### Crystals of two elements: screening for a target estimated Vickers hardness

Among 10 crystals of two elements, a crystal with an estimated Vickers hardness of 9.1 GPa is sought, within a tolerance of 0.1 GPa. Each candidate is calculated in turn, with r2SCAN in the unnamed code. The candidates and their bulk modulus, as obtained in earlier calculations, are as follows.

```
candidate           bulk modulus (GPa)
Si3Sn (C2/m)                     78.69
Si13Sn (R3)                      91.26
SiSn (C2/m)                      63.79
Si3Ge (P-4m2)                    90.83
Si7Sn (P-43m)                    86.75
Si7Ge (Pm)                       93.81
GeSn (zinc blende)               54.68
Si3Ge (C2/m)                     90.90
Si5Ge (P3m1)                     92.85
Si5Sn (P3m1)                     82.62
```

Previous results for crystals of two elements point to a common tendency, namely that a higher bulk modulus mostly accompanies a higher estimated Vickers hardness. This informs the choice.

For Si7Ge, the first candidate, the calculation gave 10.1 GPa. Too high. Following the rule of thumb, Si7Sn was chosen next for its lower bulk modulus of 86.75 GPa, and it gave 9.0 GPa. The result matches the target of 9.1 GPa, so this is the crystal that was looked for. The search took two runs.